**Matching a volume per atom specification within crystals that contain oxygen**

Target: a volume per atom of 10.93 Å³, within 0.20 Å³, among 11 crystals that contain oxygen. Each candidate is calculated in turn with PBE+U in VASP. The mean atomic mass of every candidate is already known and is listed below.

\begin{tabular}{lrr}
\hline
candidate & structure & mean atomic mass (u) \\
\hline
LiHfCoO4 & Imma & 44.05 \\
BaV3O6 & R3m & 38.61 \\
Sr2LuNi3O7 & Pmm2 & 49.10 \\
Mg2Nb2Ni2O9 & P-3c1 & 33.05 \\
TaMnAgO4 & P4\_322 & 58.25 \\
Li2Cr3O7 & P2\_1/m & 23.49 \\
Li4Mn5Sn3O16 & Cm & 32.66 \\
Cs3Cr2O2F7 & C2/c & 47.69 \\
NaCoBiO4 & P4\_322 & 50.70 \\
RbNa2MnO3 & Pnma & 33.48 \\
Sr2CaNi3O6 & Fmmm & 40.62 \\
\hline
\end{tabular}

Within crystals that contain oxygen, the mean atomic mass and the volume per atom have tended to rise together: those with a higher mean atomic mass mostly have a larger volume per atom. This informs the choice.

A first calculation for TaMnAgO4 returns 13.76 Å³. The value is above target. A lower mean atomic mass should help, so Cs3Cr2O2F7 (mean atomic mass 47.69 u) was run next and gives 19.54 Å³. Against expectation, Cs3Cr2O2F7 lands further from the target. Mean atomic mass alone does not decide the outcome, and the search goes on. With the result too high, the search moves to Li2Cr3O7, whose mean atomic mass is 23.49 u, a lower value. It yields 10.71 Å³. The value is below target. A higher mean atomic mass should help, so Mg2Nb2Ni2O9 (mean atomic mass 33.05 u) was run next and gives 11.02 Å³. That matches the target of 10.93 Å³, and the search ends after four runs.